Question: what pressure gives Al2GaBN4 (Pmm2) a band gap of 2.993 eV, within 0.006 eV? The runs below use HSE06@PBE as implemented in GPAW. The crystal structures were relaxed beforehand with rev-vdW-DF2. Runs are available at 0, 2, 4 and 8 GPa and at no other settings.

At 0 GPa, the result is 3.067 eV. My first run used the setting at one end of the range, and its result came out too high. That leaves only settings on one side, so I ran 4 GPa next, which gives 2.974 eV. With the target between the values at 0 GPa and 4 GPa, I choose 2 GPa next. The result is 3.004 eV. I found no setting that works. The target of 2.993 eV lies between the results for 2 GPa and 4 GPa, which are neighbours in the list, yet both miss the tolerance. Closest: 2 GPa, with 3.004 eV. Linear interpolation puts the target near 2.7 GPa.